For GaInP2 (P3m1), the shear strain between [1-100] and [11-20] is varied until the minimum direct gap comes within 0.02 eV of 1.96 eV. All runs use PBE0@PBE in GPAW. The geometries used here come from an earlier relaxation with PBEsol. No setting other than 0, +1.8, +3.6 and +5.4 % is open for a run.

Starting at +3.6 % gives a value of 2.01 eV. This is too high. One run does not show which way to go, so a second run is made at +1.8 %. It gives 2.07 eV.

A linear estimate from the last two runs puts the target near +5.1 %. The run is made at +5.4 %, the closest available setting. The result is 1.93 eV. Between +3.6 % and +5.4 % there is no further setting. The target of 1.96 eV lies between their two results. Each misses it by more than the tolerance. The closer is +5.4 %, giving 1.93 eV. A linear estimate places the target near +4.7 %.